### Determination of the share of B replaced by Ga at which BAs (zinc blende) attains a target lattice parameter a

The share of B replaced by Ga at which the lattice parameter a of BAs (zinc blende) reaches 5.51 Å, within 0.05 Å, was sought by calculations at the PBE level with VASP. Calculations can be performed only at the following settings: 0, 25, 75 and 100 %.

Initially, 25 % was used, and 5.06 Å was obtained. With the value below the target and only one run available, a second point was required. At 75 %, 5.52 Å was obtained. This lies within the tolerance, and the search is ended.